Which of 12 crystals of space group P-42m has a formation energy of -1.4985 eV/atom, within 0.1000 eV/atom? The formation energy is calculated for one candidate at a time, with MACE-MPA-0 in MACE 0.3.16. For each candidate, the volume per atom had already been calculated. These values are collected in the table below.

<table>
<tr><th>candidate</th><th>volume per atom (Å³)</th></tr>
<tr><td>NaSr2LaTi4O12</td><td>12.04</td></tr>
<tr><td>AlGaIn2Sb4</td><td>32.84</td></tr>
<tr><td>CaZn6CdS8</td><td>22.17</td></tr>
<tr><td>AlGaIn2P4</td><td>23.64</td></tr>
<tr><td>MgCd3Se2S2</td><td>27.43</td></tr>
<tr><td>Zn2CdHgS4</td><td>23.22</td></tr>
<tr><td>NaInO</td><td>21.77</td></tr>
<tr><td>AlGaB2As4</td><td>18.54</td></tr>
<tr><td>Cu8SO3</td><td>14.55</td></tr>
<tr><td>NaLiTiCu2Se4</td><td>24.32</td></tr>
<tr><td>Zr3HfO8</td><td>11.66</td></tr>
<tr><td>Li8SO3</td><td>14.82</td></tr>
</table>

Among crystals of space group P-42m, a larger volume per atom has mostly been found together with a higher formation energy in earlier results, and the selection was guided accordingly.

1. First, CaZn6CdS8 is calculated, giving a formation energy of -0.8884 eV/atom.
2. The last value lies above the target. Moving to a smaller volume per atom, AlGaB2As4 (18.54 Å³) is calculated, and -0.0147 eV/atom is obtained.
3. For AlGaB2As4, the value moves away from the target, which shows that the volume per atom is not the only factor. The search is continued nonetheless. Since the value is too high, a candidate with a smaller volume per atom is chosen. NaSr2LaTi4O12 (12.04 Å³) gives -3.2346 eV/atom.
4. The straight line through the two latest results indicates a volume per atom of about 15.54 Å³. Among those left, Li8SO3, at 14.82 Å³, is nearest. It yields -1.4839 eV/atom.

The target -1.4985 eV/atom is thereby met, so this crystal was taken as the one looked for.